Finding the strain along [0001] under uniaxial stress at which the mean nearest-neighbour distance of Si6Ge9Sn (P3m1) is 2.4536 Å, within 0.0006 Å, took several PBE calculations in GPAW 26.7.0, which I describe below. Bear in mind that the calculations can be set up at -0.5, 0, +0.5 and +1 % and at no other settings.

To begin with I tried −0.5 %, which gave 2.4450 Å.

The value so far was too low, and since stretching a crystal usually moves its atoms apart, the next setting had to lie on the side that corrects this. I chose +0.5 %, which gave 2.4536 Å. Since this lies within the tolerance, the search was complete after two runs.